Here we search for the pressure that gives YAs (rock salt) a maximum zone-centre phonon frequency without LO shift of 186 cm⁻¹, within 1 cm⁻¹. Each run is a calculation with r2SCAN in VASP. For this question, the runs are limited to 0, 1.5, 3 and 4.5 GPa. Other settings cannot be computed here.

The calculation at 4.5 GPa comes first and gives 196 cm⁻¹.

Here is what we know so far: the first run used the end of the range, and its value is too high. The remaining settings all lie on one side of it. Trying 3 GPa next, we get 190 cm⁻¹.

With a straight line through the two latest results, we expect the target near 2.0 GPa. The nearest setting we have is 1.5 GPa, and there we get 183 cm⁻¹.

Between 1.5 GPa and 3 GPa there are no other settings to try, and the target of 186 cm⁻¹ falls between their results. Neither result is within the tolerance, though. The best we have is 1.5 GPa, at 183 cm⁻¹. A straight-line estimate puts the target at about 2.1 GPa.

Here are all the runs from this walkthrough, shown in the order we ran them.

| pressure (GPa) | max. phonon at Γ, no LO shift (cm⁻¹) |
|---|---|
| 4.5 | 196 |
| 3 | 190 |
| 1.5 | 183 |